The aim is the strain along [001] under uniaxial stress at which the density of Sr2HfTiO6 (Fm-3m) comes to 6.41 g/cm³, within 0.01 g/cm³. The runs use SevenNet-0+D3(BJ) in SevenNet. Calculations are available only at -3.6, -2.4, -1.2 and 0 %.

The first run, at 0 %, gives 6.38 g/cm³. So far the result is too low. Because stretching a crystal usually lowers its density, the search moves to −1.2 %. The result there is 6.42 g/cm³. That result meets the target of 6.41 g/cm³ within the tolerance. The search stops after two runs. An interpolation between runs puts the setting for exactly 6.41 g/cm³ near −0.90 %.